This section describes a search for the biaxial strain in the (0001) plane that brings the volume per atom of TaSe2 (CdI2 type) to 21.7 Å³, within 0.1 Å³. All runs use r2SCAN+rVV10 in VASP 6.6.1. The set of admissible settings is restricted to -4.5, -3, -1.5 and 0 %.

Starting at -4.5 %, the value obtained is 20.9 Å³.

With the value too low, the relation that stretching a crystal usually gives it more volume determines the side on which to continue. The run at -1.5 % returns 21.7 Å³.

This is sufficiently close to 21.7 Å³, and the search concludes at this point.